The aim was to find, among 11 crystals that contain nitrogen, a crystal whose effective hole mass equals 1.890 mₑ to within 0.040 mₑ. Each candidate was calculated in turn using PBE in the unnamed code.

The band gap of each candidate, as obtained in earlier calculations, appears in the table below.

\begin{tabular}{lrr}
\hline
candidate & structure & band gap (eV) \\
\hline
Sc2Si3N4O3 & P-42\_1m & 2.37 \\
Y2Al3In3N8 & Cmm2 & 1.07 \\
Zn4SiGe3N8 & P1 & 1.83 \\
Sc3Al2N5 & Immm & 0.64 \\
YAl2GaN4 & I4/mmm & 1.49 \\
Si3Ge3N8 & R-3m & 1.66 \\
YAlGa4N6 & Cm & 2.00 \\
HfSi5N8 & Pm & 2.87 \\
ScAlIn4N6 & Cm & 0.72 \\
ScInN2 & P4/nmm & 0.55 \\
HfGaN2F & P-6m2 & 1.54 \\
\hline
\end{tabular}

Among crystals that contain nitrogen, earlier results show that a larger band gap generally goes with a larger effective hole mass. This trend guided the choice of candidates.

The first candidate, ScInN2, gave an effective hole mass of 0.512 mₑ. With the result below the target, the search moved to Sc2Si3N4O3, whose band gap is larger at 2.37 eV, and obtained 1.897 mₑ. As the value lies within the tolerance, this is the crystal sought, found after two runs.